### Share of In replaced by Al and the lattice parameter b of In4As3P (Pmm2)

At which share of In replaced by Al does the lattice parameter b of In4As3P (Pmm2) reach 8.52 Å, within 0.03 Å? PBEsol calculations in SIESTA are used to find out. Runs are available only at 0, 25, 50, 75 and 100 %.

The search starts at 25 %, where the value is 8.42 Å. Below target. A second point at 0 % is needed to see the direction and gives 8.59 Å. No setting meets the target. The neighbours 0 % and 25 % bracket 8.52 Å without either falling within the tolerance. 0 % comes closest, at 8.59 Å, and linear interpolation places the target near 10 %.